We search for the biaxial strain in the (11-20) plane that gives LiNbO3 (R-3c) a volume per atom of 11.293 Å³ within 0.010 Å³. The volume per atom is calculated with PET-OMat-S in UPET 0.3.1. Only the settings 0, +0.5, +1 and +1.5 % are available for calculation.

The first run, at 0 %, gives 11.062 Å³.

The last result was too low. The relevant physical fact is that stretching a crystal usually gives it more volume. Accordingly, +1 % was chosen next. This run gave 11.217 Å³.

A straight line through the last two runs reaches the target at about +1.49 %. The nearest available setting is +1.5 %, which gives 11.295 Å³.

This result matches the target of 11.293 Å³ within the tolerance. The search ends here, after three runs.

The table below lists all runs described above in the order in which they were made.

```json
[
  {"strain (%)": 0, "volume per atom (Å³)": 11.062},
  {"strain (%)": 1, "volume per atom (Å³)": 11.217},
  {"strain (%)": 1.5, "volume per atom (Å³)": 11.295}
]
```